**Candidate crystals that contain indium for a prescribed electronic permittivity**

The search covers 8 crystals that contain indium. The target is an electronic permittivity of 8.220 with a tolerance of 0.100, and each candidate is calculated singly with r2SCAN in the unnamed code. The geometries used here come from an earlier relaxation with PBEsol.

The starting point is the minimum direct gap of each candidate, taken from earlier calculations. The table lists them.

| candidate | structure | minimum direct gap (eV) |
|---|---|---|
| ScGa2InN4 | P3m1 | 1.51 |
| Al2GaInN4 | I-4 | 2.55 |
| AlInO3 | P6_3/mmc | 3.31 |
| ScInN2 | R-3m | 3.10 |
| InBiS3 | R3c | 1.73 |
| Sc3InN4 | C2/m | 1.79 |
| ScInN2 | C2/m | 1.88 |
| Sc4GaInN6 | Pm | 1.49 |

For crystals that contain indium, the electronic permittivity has mostly decreased as the minimum direct gap increased in earlier results. The choice of the next candidate follows this pattern.

1. AlInO3 is calculated first. The result is 3.636.
2. Since the result is too low, a candidate with a smaller minimum direct gap is chosen. Sc3InN4 has a minimum direct gap of 1.79 eV and gives 8.445.
3. A linear estimate based on the two most recent results suggests a minimum direct gap of about 1.86 eV. The nearest remaining crystal is ScInN2 (C2/m), whose minimum direct gap is 1.88 eV. It gives 8.357.
4. The result is above the target. Moving to a larger minimum direct gap leads to Al2GaInN4, whose minimum direct gap is 2.55 eV. The calculation gives 5.185.

The search ends without a match. The results so far and the rule that guided the search put the minimum direct gap of the wanted crystal between 1.88 eV and 2.55 eV. None of the untried candidates falls in that range. The closest result was that of ScInN2 (C2/m), at 8.357.